Question: at which biaxial strain in the (0001) plane does the maximum zone-centre phonon frequency without LO shift of Ga2AsP (P3m1) reach 330.68 cm⁻¹, within 0.60 cm⁻¹? We answer this with MACE-MPA-0+D3(BJ) calculations in MACE 0.3.16. Runs can be done at 0, +0.8, +1.6 and +2.4 % and nowhere else. Any answer has to come from one of these settings.

The first run, at +2.4 %, gives 329.24 cm⁻¹. The opening run used one end of the settings. Its value is below what we want. Only the settings on one side can help now. With +0.8 %, the result is 335.44 cm⁻¹. The results at +0.8 % and +2.4 % bracket the target. We try +1.6 %, which lies in between. The result is 332.32 cm⁻¹. +1.6 % and +2.4 % are neighbours among the available settings. Their results bracket the target of 330.68 cm⁻¹. Neither result is close enough. The better of the two is +2.4 %, which gives 329.24 cm⁻¹. On a straight line between them, the target would sit at about +2.03 %.